The aim is to find the pressure at which NbWMo2Se8 (P3m1) has a density of 8.727 g/cm³, to within 0.050 g/cm³. I use GFN1-xTB in tblite. Runs are available at 0, 2, 4, 6 and 8 GPa and at no other settings.

The first run, at 0 GPa, gives 8.007 g/cm³. My current result is too low, and pressure raises the density. I therefore chose 4 GPa and obtained 8.540 g/cm³. The linear estimate from the last two runs is about 5.4 GPa. I run the closest setting, 6 GPa, and get 8.748 g/cm³. This result lies within the tolerance of the target, and I stop after three runs.